Goal: a density of 4.76 g/cm³ (tolerance 0.07 g/cm³) among 11 crystals that contain tellurium. Method: PET-OMAD-S in UPET, one candidate per run. The table below lists the mean atomic mass of each candidate, which was already known.

| candidate | structure | mean atomic mass (u) |
|---|---|---|
| BeCd3TeSe3 | P3m1 | 88.84 |
| Mg2CdHgTe4 | P3m1 | 109.00 |
| Cd2TeSe | I-42d | 107.85 |
| Zn3Cd5Te8 | Cm | 111.19 |
| MoTe2O9 | P-3m1 | 41.26 |
| SnTe | NiAs type | 123.16 |
| Zn5Te3S2 | R3m | 77.38 |
| TiZnTe4 | P2/m | 103.94 |
| Be2Cd3TeS4 | I-4m2 | 61.11 |
| Nb4AlTe8 | F-43m | 109.19 |
| MgCd2TeS2 | P3m1 | 73.47 |

Earlier results for crystals that contain tellurium link the two properties: a higher mean atomic mass mostly means a higher density. I pick the candidate accordingly. I began with Mg2CdHgTe4, whose density I calculated as 5.34 g/cm³. To bring the value down, I picked BeCd3TeSe3, with a lower mean atomic mass (88.84 u), and got 5.55 g/cm³. For BeCd3TeSe3 the value moved the wrong way, so the mean atomic mass is only a rough guide. The search continued. Since the value exceeds the target, I took Be2Cd3TeS4, whose mean atomic mass is lower at 61.11 u. The result was 4.73 g/cm³. With this result inside the tolerance, I have found the crystal, after three runs.